# Search over share of In replaced by Y for a target mean nearest-neighbour distance in In2O3 (Pbcn)

Using the unnamed code with r2SCAN, we locate the share of In replaced by Y at which In2O3 (Pbcn) reaches a mean nearest-neighbour distance of 2.2204 Å to within 0.0070 Å. The available settings are limited to 0, 25, 62.5, 75 and 100 %.

Our starting point is 75 %, with a result of 2.2014 Å. The value falls short of the target. To find the direction, we run a second calculation at 100 %, which gives 2.2350 Å. Between 75 % and 100 %, two adjacent settings, the result passes the target of 2.2204 Å, but neither run lands within the tolerance. We report 100 % as the closest, with 2.2350 Å. Linear interpolation places the target at about 89 %.